NiPdSi2 (P2_1): the strain along [001] under uniaxial stress needed for a wanted mean nearest-neighbour distance

Using PBEsol in Quantum ESPRESSO 7.5, I look for the strain along [001] under uniaxial stress at which NiPdSi2 (P2_1) reaches a mean nearest-neighbour distance of 2.4028 Å, within 0.0005 Å. Runs are available at -2.25, -1.5, -0.75 and 0 % and at no other settings.

I start at -1.5 % and obtain 2.4071 Å. Too high so far. I probe 0 % to see which way the value moves, and obtain 2.3990 Å.

From a straight line through the last two points, the target lies at roughly -0.70 %. I use -0.75 % and get 2.4031 Å. The value is close enough to 2.4028 Å, so I end the search after three runs.